Which of 8 crystals of space group I-42m has a band gap of 1.933 eV, within 0.080 eV? The band gap is calculated with AM05 in Quantum ESPRESSO for one candidate at a time. The geometries come from an earlier relaxation with r2SCAN. For all candidates, the mean atomic mass is known beforehand. It is listed below.

```
candidate   mean atomic mass (u)
HfAl2PbO6                     54
SrCaTi2O6                     32
VAg3O4                        55
ZnAu2SiS4                     77
TiAl2PbO6                     41
SrAl2SnO6                     36
Ba6AlGaO10                    60
BaHfAl2O6                     47
```

Previous results for crystals of space group I-42m show mean atomic mass and band gap mostly moving in opposite directions, those with a higher mean atomic mass having a smaller band gap. This guides the selection. For Ba6AlGaO10, the first candidate, the calculated band gap is 0.000 eV. This is too low, so a crystal with a lower mean atomic mass comes next: SrAl2SnO6, with a mean atomic mass of 36 u. It gives 0.933 eV. To raise the value, a crystal with a lower mean atomic mass is needed. SrCaTi2O6, with 32 u, gives 2.176 eV. Taken together, the results and the rule that guided the search place the wanted crystal at a mean atomic mass between 32 u and 36 u. None of the candidates not yet computed falls in this interval, so the search ends without a match. The closest result is that of SrCaTi2O6, at 2.176 eV.